This search looks for the biaxial strain in the (001) plane that gives Si3Sn (P-4m2) an in-plane stress of -0.875 GPa. The tolerance is 0.200 GPa. Each run uses MACE-MPA-0 in MACE. Settings are fixed in advance. They are -1.6, -0.8, +0.8 and +1.6 %, and runs are possible at these only.

At +1.6 %, the first calculation gives 1.487 GPa. So far the result is too high. Since more stretching needs more tensile stress, the search moves to +0.8 %. That run gives 0.757 GPa. The last two runs suggest, on a straight line, a setting of about -0.99 %. The nearest available one is -0.8 %. At -0.8 %, the value is -0.772 GPa. This lies within the tolerance. The search took three runs.